Target band gap of ZrTiO4 (I-4m2): scan over biaxial strain in the (001) plane

Calculations with PBEsol in Quantum ESPRESSO were used to find the biaxial strain in the (001) plane giving ZrTiO4 (I-4m2) a band gap of 2.56 eV, within 0.02 eV. The set of settings was fixed in advance at -3, -2, -1 and 0 %, so runs could be made at these values only.

At 0 %, the first run gave 2.25 eV. With the first run already at the end of the available settings and its result too low, only one side was left to search. The run at -1 % followed and gave 2.35 eV.

The last two runs, joined by a straight line, met the target near -3.1 %. The next run used -3 %, as near as was available, and gave 2.57 eV. With this the target was reached within the tolerance. The search took three runs in total.